Goal: the thickness of a film with (100) faces at which the electron affinity of MgSiO3 (C2/m) reaches 3.351 eV, within 0.006 eV. Calculations with PBE in Quantum ESPRESSO answer this. Runs are possible only at 5.2, 10.4, 15.6 and 20.8 Å.

Run 1 at 5.2 Å gives 3.519 eV.
Since the first run, at an extreme setting, came out too high, settings on only one side are left. Next: 10.4 Å, giving 3.412 eV.
Still short of the target after a step in the right direction. The next run, at 15.6 Å, gives 3.353 eV.
The target, 3.351 eV, is met within tolerance. Search complete.